Locating the biaxial strain in the (11-20) plane that yields a desired volume per atom for HfMoN2 (P-6m2)

For HfMoN2 (P-6m2), we vary the biaxial strain in the (11-20) plane until the volume per atom matches 10.70 Å³ to within 0.01 Å³, calculated with CHGNet 0.3.0 in the chgnet package. Runs can be carried out only at 0, +0.5, +1 and +1.5 %, with no intermediate settings.

Starting from 0 %, the calculation gives 10.67 Å³.
The value obtained so far is too low. It is known that stretching a crystal usually gives it more volume, so the search moves to +0.5 % and obtains 10.70 Å³.
The result is close enough to the target of 10.70 Å³, so no further runs are needed.